Among 13 crystals of space group Pm, one with a maximum zone-centre phonon frequency without LO shift of 353.79 cm⁻¹ (tolerance 20.00 cm⁻¹) is wanted. Candidates are calculated singly with PET-MAD-S 1.6 in UPET 0.3.1.

Earlier calculations give the following values of bulk modulus for the candidates.

| candidate | bulk modulus (GPa) |
|---|---|
| BeCd2HgTe4 | 41 |
| Zr4GeBi7 | 76 |
| Si3Ge2SnN8 | 173 |
| InBSbAs | 70 |
| Ti3VSi4 | 148 |
| NaZrAl4 | 67 |
| AlGa3In4AsN7 | 143 |
| ZrTiPt2Si4 | 150 |
| ScAlGa2N4 | 178 |
| LaZr3Si4 | 108 |
| Ge5C3 | 129 |
| NbW2CN2 | 289 |
| Zr5Hf3Si8 | 132 |

The choice of candidate follows a trend seen in earlier results for crystals of space group Pm: a higher bulk modulus mostly comes with a higher maximum zone-centre phonon frequency without LO shift.

Starting with Ti3VSi4, we obtain a maximum zone-centre phonon frequency without LO shift of 465.06 cm⁻¹.

That is too high, so a crystal with a lower bulk modulus comes next: LaZr3Si4, with a bulk modulus of 108 GPa. It gives 357.39 cm⁻¹.

The search therefore ends here, with this crystal as the one sought.